## Screening films that contain platinum for a chosen maximum atomic spin moment

Goal: among 10 films that contain platinum, find one whose maximum atomic spin moment is 2.5 μB within 0.1 μB. Calculations use LDA in FLEUR, one crystal at a time. The structures were relaxed beforehand with PBEsol.

For each candidate, the density of states near the Fermi level is known from earlier calculations:

| candidate | crystal structure | film | DOS within 0.2 eV of the Fermi level (states/eV per atom) |
|---|---|---|---|
| FePt2Ru(110) | – | 8 Å, Ru at the surface | 1.566 |
| FeNiPt2(110) | Pmmm | 8.6 Å | 1.222 |
| CrPtBiSb(10-10) | – | 7 Å, Bi at the surface | 0.559 |
| MnFePt2(110) | – | 8 Å, Mn at the surface | 0.993 |
| CoPt2Mo(110) | – | 8 Å, Mo at the surface | 1.073 |
| NiPt2(0001) | CdI2 type | 12.9 Å | 1.676 |
| CrPtSb2(10-10) | – | 7 Å, Sb at the surface | 0.528 |
| Ni2AuPt(110) | – | 8 Å, Au at the surface | 1.579 |
| Fe2PdPt(110) | Pmmm | 8.7 Å | 0.974 |
| CoNiPt(0001) | – | 12 Å, Pt at the surface | 1.164 |

Earlier results for films that contain platinum show that a higher density of states near the Fermi level mostly goes with a smaller maximum atomic spin moment. This guides the choice.

We start with MnFePt2(110), which gives 3.8 μB. This is too high, so we pick a crystal with a higher density of states near the Fermi level: FePt2Ru(110), at 1.566 states/eV per atom. It gives 2.5 μB. This crystal is the one we were looking for.